Here is how I searched the 11 crystals of four elements for one with a minimum direct gap of 1.21 eV, to within 0.10 eV. Each minimum direct gap was calculated separately with PBE in GPAW.

Earlier calculations give the formation energy for every candidate, and I have collected these in the following table.

| candidate | formation energy (eV/atom) |
|---|---|
| Mg3CdHgSe5 (Imm2) | -0.923 |
| LaMg2TaO6 (C2/m) | -2.816 |
| RbCa4AsO3 (P-6m2) | -1.896 |
| ZrHf2TiO8 (Cmm2) | -3.303 |
| HfTiGe2O8 (Cmmm) | -2.370 |
| Cu3BiP2Cl2 (Fmm2) | -0.142 |
| NaInGeF6 (F-43m) | -2.399 |
| Ge4SnTe4S (Cm) | -0.141 |
| Zn2InCuSe4 (I-42m) | -0.573 |
| LaAl2BiO6 (R3) | -2.637 |
| Sr2ZrSnO6 (C2/m) | -2.770 |

For crystals of four elements, earlier results show the formation energy and minimum direct gap mostly move in opposite directions: where the formation energy is higher, the minimum direct gap is mostly smaller. That guided the choice.

I started with Cu3BiP2Cl2, whose minimum direct gap came out at 0.38 eV.

Being too low, the result pointed to a crystal with a lower formation energy. That was Mg3CdHgSe5, at -0.923 eV/atom, with a result of 1.16 eV.

This is therefore the crystal the search was meant to find, reached after two runs.